This section determines the strain along [110] under uniaxial stress at which LaIr2 (cubic Laves) has a volume per atom of 19.46 Å³, to within 0.01 Å³, using PBE calculations in GPAW 26.7.0. Only a fixed set of settings could be run, namely -1.2, 0, +1.2 and +2.4 %.

The starting point was 0 %, where the value came out as 19.29 Å³. It is known that stretching a crystal usually gives it more volume. Because the current value was too low, this pointed to +2.4 % as the next setting, and the run there gave 19.46 Å³. This is within the tolerance, so the search ended there after two runs.